### Search among crystals that contain thallium for a given density

Target: a density of 5.099 g/cm³, within 0.200 g/cm³, among 15 crystals that contain thallium. Candidates are run one by one with PET-OMAD-S in UPET 0.3.1.

Known mean atomic masses of the candidates:

```
candidate      structure  mean atomic mass (u)
V2TlS2            I4/mmm                  74.1
Tl2Ni3S2            R-3m                  92.7
Cs2TlBiCl6         Fm-3m                  89.2
AlTlPt4P3I3         P3m1                 123.8
Tl2PbSe3            C2/m                 142.1
Tl2SnCl6           Fm-3m                  82.2
TlBiTeSe             R3m                 155.0
InTlAg2I4           I422                 130.3
Li3MgTl4           P-4m2                 107.8
YTlTeS              C2/m                 113.2
Ga4Tl4TeSe2S5         Pm                  96.4
NaTlSb2Se4          C2/m                  98.3
Cs2InTlCl6        P4/mmm                  79.8
TlSbI4              Cmmm                 139.0
La2Tl           P6_3/mmc                 160.7
```

Earlier results for crystals that contain thallium show that those with a higher mean atomic mass mostly have a higher density. This guides the choice here.

1. InTlAg2I4 is run first and yields 6.856 g/cm³.
2. Too high. Next comes NaTlSb2Se4, with a lower mean atomic mass of 98.3 u, giving 6.167 g/cm³.
3. Above the target. A lower mean atomic mass is tried with Tl2SnCl6 (82.2 u), which gives 5.096 g/cm³.

The match to 5.099 g/cm³ identifies this crystal as the one sought. Three runs were made in all.